### The density of Zn2CdHgS4 (P3m1) as a function of share of Zn replaced by Be

Calculations with r2SCAN, run in VASP 6.6.1, are used to locate the share of Zn replaced by Be at which the density of Zn2CdHgS4 (P3m1) comes to 5.277 g/cm³, with a tolerance of 0.020 g/cm³. Calculations are available at 0, 33.3, 50, 83.3 and 100 % and at no other settings.

Starting at 50 % gives a value of 5.086 g/cm³. With only one value, and that one below the target, the direction of the next step is not yet known. A run at 33.3 % is therefore added, giving 5.157 g/cm³. Drawing a straight line through the two latest points, one expects the target at roughly 5 %. At 0 %, the nearest setting available, the calculation gives 5.265 g/cm³. Since this falls within the tolerance, the search is complete.